The task is to pick, from 9 crystals of two elements, a crystal whose minimum direct gap is 0.619 eV, give or take 0.090 eV. Each candidate is calculated in turn with MS2, using VASP. These calculations did not relax the structures themselves. The structures had already been relaxed with PBE+D3(BJ).

The following table gives the mean atomic mass of each candidate. These values are known before the search begins.

\begin{tabular}{lrr}
\hline
candidate & structure & mean atomic mass (u) \\
\hline
SiP & Cmc2\_1 & 30 \\
WS2 & P6\_3/mmc & 83 \\
TiO2 & CdI2 type & 27 \\
GeF2 & Pnma & 37 \\
WS2 & R3m & 83 \\
InSe & R3m & 97 \\
ZrS2 & CdI2 type & 52 \\
RuSe2 & Pa-3 & 86 \\
SnSe2 & CdI2 type & 92 \\
\hline
\end{tabular}

Among crystals of two elements, a higher mean atomic mass mostly goes together with a smaller minimum direct gap, as earlier results show. This gives us a useful hint for choosing the next candidate.

1. Our first choice is GeF2, and the calculation gives 4.584 eV.
2. Since the value exceeds the target, the next candidate should have a higher mean atomic mass. The calculation for InSe, whose mean atomic mass is 97 u, gives 0.636 eV.

That is within the tolerance, which means we have found the crystal we wanted.